### Mean nearest-neighbour distance among crystals that contain tin

The candidates are 9 crystals that contain tin. The goal is a mean nearest-neighbour distance of 2.121 Å, within 0.030 Å. We calculate the mean nearest-neighbour distance of one candidate after another, with PBEsol in SIESTA 5.4.2. For every candidate, the mean atomic mass is already available:

```
candidate,mean atomic mass (u)
HfGeSnC (R3m),95
Ge3Sn4Pb3 (Imm2),131
Ni3Sn2BiSb (Pm),106
SnO2 (Pa-3),50
SnPb3 (Fm-3m),185
ZnCu2SnSe3S (Cm),73
Cu3AuSn4 (P-3m1),108
ZrSn2 (Fddd),110
Cd2SiSnP4 (I-4),62
```

We choose by mean atomic mass. For crystals that contain tin, a higher mean atomic mass has mostly gone with a larger mean nearest-neighbour distance.

The first candidate is Cu3AuSn4. Its mean nearest-neighbour distance comes out as 2.608 Å. The value is too high. A lower mean atomic mass should help, so we try SnO2 (50 u). It gives 2.108 Å. This crystal matches the target. The search ends.